Target: a lattice parameter c of 6.894 Å for Ga6As5P (Cm), within 0.030 Å. The setting varied is share of Ga replaced by In, and each run is carried out with r2SCAN in VASP. The permitted settings are fixed at 0, 16.7, 50, 83.3 and 100 %, and no other values can be requested.

The first run, at 83.3 %, gives 7.334 Å. Since the value is too high and one run gives no sense of direction, 50 % is tried next. The result is 7.161 Å. The last step went the right way but not far enough, so the next run is at 16.7 %. It gives 6.980 Å. Drawing a straight line through the two most recent points suggests about 1 %. The closest setting that can be used is 0 %, yielding 6.893 Å. As this falls within the tolerance, the search is complete after four runs.